### Selecting a crystal by volume per atom among crystals with the half-Heusler structure

Task: among 8 crystals with the half-Heusler structure, find one with a volume per atom of 12.6 Å³ (tolerance 0.2 Å³). Method: PBEsol, in VASP, one candidate per run. Already available for all candidates is the mean atomic mass:

| candidate | mean atomic mass (u) |
|---|---|
| ScPdP | 61 |
| MnCoPb | 107 |
| NbCoGe | 75 |
| LiCdAs | 65 |
| ZnCuAs | 68 |
| CaAuSb | 120 |
| TaIrGe | 149 |
| LiCdN | 44 |

Earlier results for crystals with the half-Heusler structure show that those with a higher mean atomic mass mostly have a larger volume per atom. This guides the choice among the candidates.

Run 1, TaIrGe: 17.7 Å³.

Too high, so a crystal with a lower mean atomic mass is next: CaAuSb, with mean atomic mass 120 u. It gives 25.1 Å³.

With CaAuSb, the result moved away from the target. The rule of thumb fails here, so mean atomic mass is not the only factor. The search continues. Since the last result is too high, the next candidate has a lower mean atomic mass: LiCdN, at 44 u, giving 12.5 Å³.

This crystal is the one sought, and the search ends.